## Finding a crystal with a given effective hole mass among crystals that contain lead

The aim was to find, among 11 crystals that contain lead, one whose effective hole mass is 0.48 mₑ to within 0.06 mₑ, calculating candidates one after another with r2SCAN in VASP. All structures were relaxed with PBE before these calculations.

The table below lists the band gap of each candidate, as known from earlier calculations.

```
candidate             band gap (eV)
CdPb4Te2Se3 (Cm)                0.9
Mg3PbTe2Se2 (R3m)               1.1
Pb2TeS (Pm)                     0.7
Ba4SnPbO8 (P2/m)                1.6
Ti2SnPbO6 (R32)                 1.3
ZrPbSeO2 (P4/mmm)               1.4
Sc2HfPbO6 (Pmn2_1)              3.6
ZrHfTi2Pb4O12 (Imm2)            2.7
Pb6Se5O (C2/m)                  0.7
CdPbTe2 (R3m)                   1.1
Mg3SnPb2Se3S3 (Cm)              1.0
```

Earlier results for crystals that contain lead show that those with a larger band gap mostly have a larger effective hole mass, which guides the choice among these candidates.

A first calculation for Sc2HfPbO6 yields an effective hole mass of 1.81 mₑ.

The result exceeds the target, so the next choice was Ba4SnPbO8, with its smaller band gap of 1.6 eV. It gives 1.75 mₑ.

Since the result is too high, we chose Pb2TeS, whose band gap is smaller at 0.7 eV, and obtained 0.18 mₑ.

The last two results, taken on a straight line, call for a band gap near 0.9 eV, and the best match remaining, CdPb4Te2Se3 with 0.9 eV, gives 0.28 mₑ.

A linear estimate from the last two results points to a band gap of about 1.3 eV. Among those left, Ti2SnPbO6 (1.3 eV) is closest, with a result of 0.51 mₑ.

This is within the tolerance, so the crystal sought has been found after five runs.